## Tuning the mean nearest-neighbour distance of Mg5ZnO6 (C2/m) through the biaxial strain in the (001) plane

Which biaxial strain in the (001) plane brings the mean nearest-neighbour distance of Mg5ZnO6 (C2/m) to 2.0990 Å, within 0.0030 Å? PBEsol+D3 calculations in SIESTA 5.4.2 give the answer. Calculations can be done at -3, -2, -1 and 0 % and at no other settings.

First run at -2 %: 2.0637 Å. Stretching a crystal usually moves its atoms apart. With the current value too low, the next setting is -1 %, which yields 2.0825 Å. A straight line through the two latest runs hits the target at about -0.1 %. At 0 %, the nearest available setting, the result is 2.0997 Å. With this result inside the tolerance, the search is complete.